Al4Se3S (P3m1): volume per atom against biaxial strain in the (0001) plane

Target: volume per atom of Al4Se3S (P3m1) equal to 24.41 Å³ ± 0.03 Å³, varying the biaxial strain in the (0001) plane. Method: MACE-MPA-0+D3(BJ), run in MACE 0.3.16. Calculations are available only at the following settings: 0, +0.8, +1.6 and +2.4 %.

The search begins at 0 %, where the value obtained is 23.98 Å³.

It is known that stretching a crystal usually gives it more volume. With the present value too low, the next run uses +1.6 % and gives 24.42 Å³.

The result lies within the tolerance, so the search ends here.

An interpolation between the runs puts the setting that gives exactly 24.41 Å³ near +1.564 %.